The goal was to identify which of 13 crystals of two elements has a Young's modulus of 238.46 GPa to within 10.00 GPa. For this purpose, the Young's modulus was calculated with PET-OMat-S in UPET, one candidate after another.

The following table gives, for each candidate, the volume per atom known from earlier calculations.

| candidate | structure | volume per atom (Å³) |
|---|---|---|
| Ta3Mo5 | Im-3m | 16.6 |
| KPb2 | cubic Laves | 36.7 |
| NiRu3 | Cu3Au type | 13.1 |
| CdTe | rock salt | 28.9 |
| Li2Ag | P6/mmm | 16.3 |
| InPb | R-3m | 30.0 |
| ZnO | P4_2/mnm | 13.0 |
| LaH2 | fluorite | 15.1 |
| Si7Ge | Amm2 | 20.8 |
| CoPt | P4/nmm | 13.4 |
| CoSi | P2_13 | 10.9 |
| AcLa | P4/mmm | 40.9 |
| Co7Pt | Fmm2 | 11.5 |

For crystals of two elements, a larger volume per atom has mostly been found alongside a lower Young's modulus in earlier results, which informed the order in which candidates were examined.

1. We began with LaH2, for which the calculation yields 80.42 GPa.
2. The value falls short of the target, and we therefore selected CoSi, whose volume per atom of 10.9 Å³ is smaller. Its calculation gives 295.81 GPa.
3. A straight line through the last two results puts the target at a volume per atom of about 12.0 Å³. Of those left, Co7Pt comes nearest (11.5 Å³), and it gives 235.32 GPa.

The crystal thus meets the target of 238.46 GPa within the tolerance and is the one the search was aimed at.